This work finds, by PBE+D3(BJ) calculations with the unnamed plane-wave code, the share of S replaced by Se for which the volume per atom of BiSbS3 (R3m) equals 24.52 Å³ to within 0.10 Å³. We considered exclusively the values 0, 33.3, 66.7 and 100 %.

We start at 100 % and obtain 27.23 Å³.

Starting from the outermost setting produced a result that was too high. This leaves one side of the range, and 33.3 % is tried next, giving 25.39 Å³.

Following a straight line through the latest pair of runs points to roughly 2 %. The calculation at 0 % returns 24.58 Å³.

With 24.58 Å³ at 0 %, the target of 24.52 Å³ is reached in three runs.